We look for the biaxial strain in the (110) plane that brings the mean nearest-neighbour distance of SiC (zinc blende) to 1.8988 Å, within 0.0006 Å, using r2SCAN calculations in VASP. Only the settings 0, +0.75, +1.5 and +2.25 % are available for calculation.

At +1.5 %, the calculation returns 1.8944 Å.

The value so far is too low. Since stretching a crystal usually moves its atoms apart, the next run moves to +2.25 %, which gives 1.8986 Å.

That is within the tolerance, so the search stops here.